At which pressure does the lattice parameter a of TiNiSi4 (Amm2) come to 3.555 Å, to within 0.002 Å? Calculations with PBEsol in VASP 6.6.1 are used to answer this. Calculations are available only at the following settings: 0, 2.5, 5 and 7.5 GPa.

A first calculation at 0 GPa returns 3.591 Å. So far the result is too high. It is known that pressure usually shortens the lattice parameters. The search therefore moves to 5 GPa, which yields 3.565 Å. Linear estimation from the two latest results suggests a setting of about 6.9 GPa. The nearest one available, 7.5 GPa, returns 3.554 Å. The deviation from the target is within the tolerance, and the search stops here.

The following table records every run discussed here, in the sequence of execution.

```
pressure (GPa),a (Å)
0,3.591
5,3.565
7.5,3.554
```